A worked example: biaxial strain in the (0001) plane and the density of MnBe2 (P6_3/mmc)

Here we search for one setting. What biaxial strain in the (0001) plane brings the density of MnBe2 (P6_3/mmc) to 4.826 g/cm³? We accept any result within 0.009 g/cm³. The runs use GPAW with PBEsol. Runs are possible at -0.8, 0, +0.8 and +1.6 %, and at no other setting.

Our starting point is 0 %. There the value is 4.892 g/cm³. Physics tells us that stretching a crystal usually lowers its density. The value is too high, so we step to +0.8 %. The result is 4.831 g/cm³. This is close enough to the target of 4.826 g/cm³. We stop here.